Calculations with HSE06 in the unnamed code were used to locate the share of Si replaced by Pb at which the lattice parameter a of Si3N4 (P6_3/m) came to 7.60 Å, within 0.01 Å. Only the settings 0, 4.17, 8.33 and 16.67 % were available for the calculations.

At 16.67 %, the initial run resulted in 7.77 Å.
With the first result too high at an end of the available range, all remaining candidates lay on a single side. 8.33 % was tried next and gave 7.71 Å.
The previous step moved toward the target without reaching it. A run further along, at 4.17 %, yielded 7.65 Å.
A linear estimate from the last two runs placed the target near 0.7 %. The run at 0 %, the closest available setting, yielded 7.60 Å.
This value fell within the tolerance, so the search was concluded after four runs.

All runs described above are listed below in the order in which they were carried out.

```
share replaced (%)  a (Å)
16.67                7.77
8.33                 7.71
4.17                 7.65
0                    7.60
```